Finding a crystal with the required volume per atom among crystals that contain magnesium

We seek, among 12 crystals that contain magnesium, one with a volume per atom of 11.6 Å³ (tolerance 1.0 Å³). Candidates are calculated one by one with PBEsol in VASP. Each candidate's mean atomic mass is already available and is listed here.

```
candidate    structure  mean atomic mass (u)
MgI2          fluorite                    93
MgS               R-3m                    28
MgAgH3            Cmcm                    27
Sr3Mg       Cu3Au type                    72
MgRe3            Fm-3m                   146
Mg3SiO           Pm-3m                    23
Ca3Mg       Cu3Au type                    36
MgO        zinc blende                    20
MgTl         CsCl type                   114
Mg4H7F            Imm2                    10
Mg2BeS3             Cm                    26
MgGaF5              Pm                    27
```

For crystals that contain magnesium, earlier results show the volume per atom is mostly larger where the mean atomic mass is higher. That points the way. The first candidate is Mg3SiO. Its volume per atom comes out at 14.7 Å³. Above target, so the next candidate has a lower mean atomic mass. This is Mg4H7F, at 10 u, giving 10.2 Å³. The linear estimate for the mean atomic mass is about 14 u. The nearest candidate left is MgO (20 u), giving 11.9 Å³. This is the crystal we were looking for, so the search ends here.